Which of 12 crystals with the half-Heusler structure has an elastic constant C11 of 167.42 GPa, within 9.00 GPa? We calculate the elastic constant C11 one candidate at a time with PET-OMAD-S in UPET.

We start from the mean nearest-neighbour distance of each candidate, which earlier calculations provide. These values appear in the table below.

| candidate | mean nearest-neighbour distance (Å) |
|---|---|
| TiNiSi | 2.391 |
| LuPtSb | 2.797 |
| ZrCoBi | 2.658 |
| ZnAgSb | 2.747 |
| NaSrP | 3.026 |
| RuMoSi | 2.490 |
| MgInGe | 2.860 |
| NbRhSi | 2.530 |
| NbCoSb | 2.556 |
| AlAgGe | 2.646 |
| TiPtGe | 2.562 |
| LuAuSn | 2.845 |

We choose candidates using a trend from earlier results for crystals with the half-Heusler structure: where the mean nearest-neighbour distance is larger, the elastic constant C11 is mostly lower.

First comes TiNiSi, with a result of 277.55 GPa.

Too high, so we pick TiPtGe, with a larger mean nearest-neighbour distance of 2.562 Å, and get 205.93 GPa.

A straight line through the last two results puts the target at a mean nearest-neighbour distance of about 2.654 Å. Of the crystals left, ZrCoBi comes nearest, with 2.658 Å. It gives 247.26 GPa.

The result for ZrCoBi moves away from the target, against the rule of thumb, so the mean nearest-neighbour distance does not decide everything. Since the value is too high, we try LuPtSb, which has a larger mean nearest-neighbour distance (2.797 Å). It gives 168.06 GPa.

This crystal meets the target of 167.42 GPa, so the search ends after four runs.